The biaxial strain in the (0001) plane at which NaRhO2 (R-3m) attains a given volume per atom

A search was made for the biaxial strain in the (0001) plane at which the volume per atom of NaRhO2 (R-3m) equals 10.63 Å³ to within 0.03 Å³, using PBEsol as implemented in VASP 6.6.1. Calculations are available only at -3, -1.5, 0, +1.5 and +3 %, so the search is confined to these settings.

The value obtained at 0 %, the starting point, is 10.71 Å³. Because stretching a crystal usually gives it more volume, a result that is too high points to the side of the range where -3 % lies, and the run at that setting gave 10.38 Å³.

Between -3 % and 0 % the value passes through the target, so -1.5 % is chosen next. It gives 10.54 Å³. The neighbouring settings -1.5 % and 0 % enclose the target of 10.63 Å³, yet both results miss it by more than the tolerance. The best available choice is therefore 0 %, which gives 10.71 Å³. A straight line between the two results meets the target near -0.7 %.